For Cs2NaYBr6 (Fm-3m), we seek the biaxial strain in the (001) plane that brings the effective electron mass to 1.15 mₑ, allowing a deviation of 0.01 mₑ. The values come from VASP calculations with PBEsol. Calculations are available at -0.8, 0, +0.8 and +1.6 % and at no other settings.

The search opens with a run at 0 %, which gives 1.19 mₑ.

Because one result cannot indicate the direction, and this one lies above the target, a second point at +0.8 % is calculated. It comes out at 1.23 mₑ.

A linear estimate from the last two results puts the target near -0.80 %. The closest setting that can be used is -0.8 %, where the result is 1.15 mₑ.

With 1.15 mₑ at -0.8 %, the target of 1.15 mₑ is reached within the tolerance. The search took three runs.

All runs described above are collected in the following table, in the order in which they were carried out.

| strain (%) | electron mass (mₑ) |
|---|---|
| 0 | 1.19 |
| 0.8 | 1.23 |
| -0.8 | 1.15 |